The task for Mg3ZnO4 (Pmmm) is to find the biaxial strain in the (100) plane that brings its density to 4.63 g/cm³, within 0.01 g/cm³, using LDA calculations in SIESTA 5.4.2. Available settings for the runs: -1, 0, +1 and +2 %, and no others.

Run 1, at 0 %, comes out at 4.56 g/cm³. With the value too low and the fact that stretching a crystal usually lowers its density, -1 % is the next setting to run. It yields 4.63 g/cm³. That is within tolerance, so the search stops here.